Among 11 crystals that contain tantalum, we search for one with a density of 4.263 g/cm³, within 0.100 g/cm³, calculating each candidate in turn with GFN1-xTB in tblite 0.8.0.

Below, each candidate appears with its known mean atomic mass.

| candidate | mean atomic mass (u) |
|---|---|
| TaSi3Ge3C (Pmm2) | 61.89 |
| TaW12Mo (P-1) | 177.36 |
| TaMo3Se2S6 (P3m1) | 68.26 |
| TaSi3Ge3C (Cm) | 61.89 |
| TaSi7C8 (P3m1) | 29.60 |
| TaNb2Si9C12 (P31m) | 31.82 |
| TaW2MoS8 (P1) | 75.09 |
| TaW2MoS8 (Pmm2) | 75.09 |
| TaSi3Ge4 (P-43m) | 69.47 |
| TaSi5C6 (P31m) | 32.79 |
| TaSi3Ge2C2 (Cm) | 54.31 |

Earlier results for crystals that contain tantalum show that those with a higher mean atomic mass mostly have a higher density as well. This trend guides the choice of candidates. First up is TaSi3Ge4, yielding 5.035 g/cm³. Since the value lies above the target, we choose TaSi3Ge3C (Pmm2) for its lower mean atomic mass, 61.89 u. Its result is 6.617 g/cm³. Against expectation, TaSi3Ge3C (Pmm2) takes the result further from the target. The mean atomic mass clearly does not settle everything, and the search goes on. To bring the value down, we try TaSi5C6, with a mean atomic mass of 32.79 u, which is lower. It returns 4.616 g/cm³. Too high. We turn to TaSi7C8, whose mean atomic mass is lower at 29.60 u, and obtain 4.237 g/cm³. With that, the search finds its crystal and ends.